The question was which of 10 crystals of space group R3 has a transverse speed of sound of 2.610 km/s, within 0.100 km/s. We calculated the transverse speed of sound for one candidate at a time with SevenNet-0+D3(BJ) in SevenNet.

We used the known mean atomic mass of the candidates, listed here.

```
candidate   mean atomic mass (u)
Mg2ZrSiO6                  26.39
Al2GaInSe6                 71.23
Mg2HfGeO6                  39.57
In6BSb7                   110.86
MgZnSi2O6                  24.18
NaLiTa2O6                  48.78
Mg2TiSiO6                  22.06
Mg2HfSiO6                  35.12
KLiBi2O6                   56.00
AlIn3O6                    46.74
```

Earlier results for crystals of space group R3 showed that those with a higher mean atomic mass mostly have a lower transverse speed of sound. This guided the choice of candidates.

For AlIn3O6, the first candidate, the result was 3.170 km/s. The value was above the target. We moved to a higher mean atomic mass and took KLiBi2O6 (56.00 u), which gave 2.644 km/s. So this was the crystal in question, found after two runs.